This workflow searches 10 crystals of space group Pm that contain silicon for a volume per atom of 15.7 Å³, accepting results within 0.2 Å³. Each candidate is calculated in turn with PBEsol in the unnamed plane-wave code. The table below gives the known mean atomic mass of every candidate.

| candidate | mean atomic mass (u) |
|---|---|
| Ti3Ni4Si | 50.8 |
| ZrHf3Ti4Si8 | 65.2 |
| ZrHf4Ti2IrSi8 | 82.4 |
| Ni3PtSi4 | 60.4 |
| Hf2Ti5IrSi8 | 63.3 |
| Ni6Ru2Si3Ge | 59.3 |
| Ta3IrSi4 | 105.9 |
| Co2PtIrSi4 | 77.2 |
| Hf2SiSnO8 | 52.6 |
| Pd3PtSi4 | 78.3 |

The choice of candidate is guided by earlier results for crystals of space group Pm that contain silicon: in these, the mean atomic mass and volume per atom mostly rise together, so a higher mean atomic mass points to a larger volume per atom.

The calculation for Ti3Ni4Si, the first candidate, yields a volume per atom of 12.6 Å³.

The result lies below the target. We therefore move to a higher mean atomic mass and try ZrHf4Ti2IrSi8 (82.4 u), which gives 15.8 Å³.

As this falls within the tolerance, the search ends with this crystal after two runs.